For MoTeS (R3m), we look for the biaxial strain in the (0001) plane that brings the mean nearest-neighbour distance to 2.539 Å, allowing a tolerance of 0.002 Å. Each run is a calculation with PBE+rVV10L in VASP. It is worth stating the constraint explicitly: the only settings available for runs are -3, -1.5, 0, +1.5 and +3 %.

Starting at 0 %, we find 2.528 Å.

The value so far is too low. Since stretching a crystal usually moves its atoms apart, the next setting should lie on the side this indicates, and so we take +1.5 %, which gives 2.539 Å. The result is close enough to the target of 2.539 Å, and no further runs are needed.